## Locating the pressure at which LuPO4 (I4_1/amd) reaches a set lattice parameter c

Using CP2K with PBE+D3, we vary the pressure for LuPO4 (I4_1/amd) until its lattice parameter c comes to 5.95 Å, within 0.01 Å. We can run the calculation at 0, 5, 10 and 15 GPa, but not at any other setting.

Starting from 0 GPa, the calculation returns 5.98 Å.

Setting 5 GPa is tried next and gives 5.95 Å. The choice follows from the last result being too high, since pressure usually shortens the lattice parameters. This is within the tolerance, so the search stops here.